The question for this part of the work was which of 13 crystals of space group Fd-3m reaches a maximum atomic spin moment of 4.3 μB, within 0.2 μB. We answered it with PBE+U calculations in VASP, one candidate after another.

The table below lists the volume per atom of the candidates, taken from calculations carried out earlier.

| candidate | volume per atom (Å³) |
|---|---|
| Co2Sb2O7 | 11.93 |
| Nb2Mn2O7 | 12.80 |
| Mn2Sn2O7 | 12.22 |
| Mn2Hg2OF6 | 14.55 |
| V2Pt2O7 | 10.64 |
| Mg2Co2OF6 | 11.50 |
| V2Bi2O7 | 12.60 |
| Gd2Zr2O7 | 13.70 |
| Ni2Hg2OF6 | 13.19 |
| Eu3Ni2Si | 22.43 |
| NaGdTe2 | 32.55 |
| Co2Ru2O7 | 10.97 |
| CsMn2F6 | 17.35 |

Since earlier work on crystals of space group Fd-3m found that a larger volume per atom usually accompanies a larger maximum atomic spin moment, the candidates were chosen with this in mind.

We began with NaGdTe2 and obtained a maximum atomic spin moment of 6.9 μB.

That was higher than wanted, so the search continued with Eu3Ni2Si, which has a smaller volume per atom at 22.43 Å³. Its result was 6.8 μB.

With the value above the target, we moved to Mn2Hg2OF6, whose volume per atom of 14.55 Å³ is smaller, and found 4.6 μB.

A linear estimate from the latest two points places the target at a volume per atom of about 13.48 Å³, and Gd2Zr2O7, whose volume per atom of 13.70 Å³ is closest among those left, gave 6.8 μB.

Against our expectation, Gd2Zr2O7 took us further from the target, which shows that the volume per atom is not the only factor involved. The search went on nonetheless. With the value above the target, we moved to V2Pt2O7, whose volume per atom of 10.64 Å³ is smaller, and found 1.9 μB.

A straight line through the last two results puts the target at a volume per atom of about 12.14 Å³. Of the remaining candidates, Mn2Sn2O7 comes nearest with 12.22 Å³, and it gave 4.4 μB.

The search therefore stopped with this crystal as the one being looked for.